## Search among films that contain titanium for a given work function

A search is made among 10 films that contain titanium for a work function of 3.690 eV, within 0.040 eV. One candidate at a time is calculated, with PBEsol in the unnamed plane-wave code.

Values of mean nearest-neighbour distance from earlier calculations are given for each candidate in the table below.

| candidate | crystal structure | film | mean nearest-neighbour distance (Å) |
|---|---|---|---|
| TiNbGe4(110) | F222 | 6.5 Å | 2.523 |
| Ti2CS(11-20) | P6_3/mmc | 4.7 Å | 2.147 |
| Ti2ZnIn4(100) | – | 10 Å, Zn at the surface | 2.826 |
| TiAlCo4Cu2(001) | – | 8 Å, Ti at the surface | 2.388 |
| TiPt3(111) | Cu3Au type | 11.3 Å | 2.663 |
| TiV2C2(11-20) | R-3m | 7.3 Å | 1.958 |
| TiSiGe(001) | C2/c | 4.3 Å | 2.500 |
| ZrTiN(100) | Cmmm | 6.9 Å | 2.102 |
| Ti2N(101) | rutile | 5.1 Å | 2.000 |
| TiAlAg2(110) | P4/mmm | 6.3 Å | 2.680 |

Among films that contain titanium, a larger mean nearest-neighbour distance has mostly gone with a larger work function in earlier results. The choice is guided by this. The search starts with TiSiGe(001), for which a work function of 3.952 eV is obtained. The result is too high, so a crystal with a smaller mean nearest-neighbour distance is taken next: TiAlCo4Cu2(001), with 2.388 Å. It gives 4.623 eV. Against the rule of thumb, TiAlCo4Cu2(001) moved the result away from the target. Clearly the mean nearest-neighbour distance is not the only factor, and the search goes on. Since the last value exceeds the target, a candidate with a smaller mean nearest-neighbour distance is chosen. TiV2C2(11-20) (1.958 Å) gives 3.666 eV. This crystal is the one sought, and the search ends.